Among 12 crystals that contain hafnium, we search for one with a density of 7.51 g/cm³ within 0.20 g/cm³, calculating each candidate separately with PBEsol in VASP.

The candidates and their known mean atomic masses are listed in the table.

\begin{tabular}{lr}
\hline
candidate & mean atomic mass (u) \\
\hline
Hf2Ta3V2C7 (R3m) & 78 \\
Hf3SnO8 (Fmm2) & 65 \\
HfV2CN2 (P3m1) & 53 \\
Hf2Ge3O10 (C2/m) & 49 \\
Hf2Si3PbN8 (C2) & 54 \\
Hf2Ti2CN3 (R-3m) & 63 \\
Hf2N (Pnnm) & 124 \\
HfGe2N4 (P2\_1/m) & 54 \\
Hf3Ti5N4 (Amm2) & 69 \\
HfSi4C5 (R3m) & 35 \\
SrHfAl2O6 (I-42m) & 42 \\
Hf2ZnHgO6 (R32) & 72 \\
\hline
\end{tabular}

Among crystals that contain hafnium, a higher mean atomic mass has mostly come with a higher density in earlier results. The search used this to decide which candidate to try.

HfV2CN2 is calculated first, with a result of 9.22 g/cm³. Since the value is too high, the next candidate is HfSi4C5, with a lower mean atomic mass of 35 u. Its result is 5.14 g/cm³. A straight line through the last two results suggests a mean atomic mass near 45 u. Of those remaining, SrHfAl2O6 (42 u) is closest, and it gives 6.87 g/cm³. A straight line through the last two results puts the target at a mean atomic mass of about 45 u. Of the remaining candidates, Hf2Ge3O10 comes nearest (49 u), and it gives 7.62 g/cm³. This crystal is therefore the one the search was looking for.